We search 9 crystals that contain platinum for a density of 19.908 g/cm³. The tolerance is 0.400 g/cm³. Candidates are calculated one after the other with r2SCAN in GPAW.

The mean atomic mass is known for every candidate. It is listed below.

```
candidate              mean atomic mass (u)
MnPt3 (Cu3Au type)                      160
Al5Ni2CuPtIr (Cm)                        70
Ti4PdPt3Sn4 (P-43m)                     113
Fe2NiCu4Pt (Amm2)                        77
Pt2SeO (P4/mmm)                         121
TiPt6Si2 (P-6)                          142
Mg3PtTe2Se2 (Pmmm)                       85
ScPtSb (half-Heusler)                   121
PtW3 (Pm-3n)                            187
```

Among crystals that contain platinum, those with a higher mean atomic mass mostly have a higher density, according to earlier results. The search uses this trend.

First, Mg3PtTe2Se2: the density is 6.218 g/cm³. Below the target, the search moves to a higher mean atomic mass and takes MnPt3 (160 u). This gives 17.647 g/cm³. By a straight line through the last two points, the target lies near a mean atomic mass of 175 u. We take PtW3, with 187 u, and obtain 19.687 g/cm³. This is the crystal sought. In total, three runs were made.